For Na2SeO4 (Fddd), the strain along [001] under uniaxial stress giving a mean nearest-neighbour distance of 1.8872 Å, with a tolerance of 0.0009 Å, was searched for. The calculations were carried out at the PET-OMat-S level using UPET 0.3.1. For this search, computations are limited to the settings 0, +0.8, +1.6 and +2.4 %.

The first run, at 0 %, gave 1.8749 Å. A value that is too low has been obtained up to this point. Since stretching a crystal usually moves its atoms apart, the setting +0.8 % is selected next, and the result is 1.8811 Å. According to a straight line through the last two runs, the target lies at about +1.59 %. The closest setting available, +1.6 %, gave 1.8873 Å. This lies within the tolerance, and the search is ended.